Finding the strain along [11-20] under uniaxial stress at which SiGe (wurtzite) reaches a set maximum zone-centre phonon frequency without LO shift

This search looks for the strain along [11-20] under uniaxial stress at which the maximum zone-centre phonon frequency without LO shift of SiGe (wurtzite) equals 399.37 cm⁻¹ within 0.70 cm⁻¹. Each run is a PBEsol calculation in VASP. Runs are possible at -2.4, -1.2, 0, +1.2 and +2.4 %, and at no settings outside this list.

Starting at 0 %, I get 404.21 cm⁻¹.

That is too high, and one run does not tell me which way to go, so I make a second run at +2.4 %. It gives 399.06 cm⁻¹.

The search is complete after two runs, as the result falls within the tolerance.